**ScTa2AlO8 (P2): reaching a set mean nearest-neighbour distance by adjusting strain along [001] under uniaxial stress**

I am looking for the strain along [001] under uniaxial stress at which the mean nearest-neighbour distance of ScTa2AlO8 (P2) comes to 1.9323 Å (within 0.0005 Å), using PBEsol in VASP 6.6.1. My runs are restricted to 0, +1, +2 and +3 %.

At 0 % I get 1.9287 Å.
The value so far was too low. Since stretching a crystal usually moves its atoms apart, I moved to +1 %, on the side this points to, and obtained 1.9321 Å.
With that, the target of 1.9323 Å is met within the tolerance, after two runs in total.